The question is at which thickness of a film with (110) faces the ionisation energy of ZnBeO2 (I-42d) reaches 6.634 eV. A tolerance of 0.005 eV is allowed. Calculations with LDA in GPAW 26.7.0 answer it. The structures used here come from a relaxation with PBEsol. The search is limited to the settings 4.5, 6, 7.5 and 9 Å.

At 7.5 Å, the first run yields 6.657 eV.

Too high. A single run cannot show the direction. The next run is at 4.5 Å. It yields 6.631 eV.

This is within the tolerance. The search ends.